Goal: pick, from 13 crystals that contain nitrogen, a crystal with a band gap of 0.836 eV within 0.100 eV. The band gap comes from LDA runs in VASP, one candidate at a time. A prior PBE relaxation fixes the structures used here.

Below, the table shows the mean atomic mass already available for all candidates.

```
candidate	structure	mean atomic mass (u)
HfTi5N6	P-31m	41.82
AlGaIn2N4	Pm	47.80
SiGeN2O	Cc	28.95
Sc8Al2GaInN12	P-1	31.93
Sc2InBN4	I-4m2	33.95
RuMoN2	Pnnm	56.26
GaN	zinc blende	41.87
Mg2SiSnN4	I-4	31.43
SiGeN2O	Cm	28.95
ZrWN2	R-3m	75.77
Zr2CN	Imma	52.12
TaNb3N4	Pm	64.46
MgZnSi2N4	P2_1	25.24
```

Earlier results for crystals that contain nitrogen show that a higher mean atomic mass mostly goes with a smaller band gap. This guides the choice of the next candidate. The search begins with ZrWN2. Its band gap comes out at 0.000 eV. Below target. Next comes TaNb3N4, with a lower mean atomic mass (64.46 u), and the result is 0.000 eV. The value undershoots, so we select RuMoN2, whose mean atomic mass of 56.26 u is lower. This gives 0.000 eV. Too low. The next choice is AlGaIn2N4, with a lower mean atomic mass of 47.80 u, and it returns 0.804 eV. This crystal satisfies the target of 0.836 eV within the tolerance, and the search closes after four runs.